Question for this entry: at which biaxial strain in the (001) plane does the in-plane stress of Ta2WMo2 (I4mm) come to 7.367 GPa (within 0.700 GPa)? I answer it with PBEsol runs in VASP 6.6.1. For this, I am restricted to runs at -1.5, -0.75, +0.75 and +1.5 %.

The first run, at -1.5 %, gives -7.487 GPa. Result is too low. From physics, more stretching needs more tensile stress. Next I ran -0.75 %, and it gave -3.712 GPa. By a straight line through the last two results, the target lies at about +1.45 %. I ran the nearest setting, +1.5 %, and got 6.929 GPa. Close enough to 7.367 GPa. Search done.